The biaxial strain in the (11-20) plane at which Ni3Au3Sn2 (R-3m) reaches a given strain normal to the plane

Goal: the biaxial strain in the (11-20) plane where Ni3Au3Sn2 (R-3m)'s strain normal to the plane comes to -0.9 %, within 0.2 %. Calculations are done with PET-OMat-S in UPET 0.3.1. The available settings are -1.5, -0.75, +0.75 and +1.5 %, and no others.

Start at -0.75 %. The result is 1.0 %. The result is too high. Recall that a crystal that is stretched in a plane usually gets thinner across it. We therefore try +0.75 % and get -1.0 %. That is close enough. The search took two runs. Between the runs, the value would be exactly -0.9 % at about +0.675 %.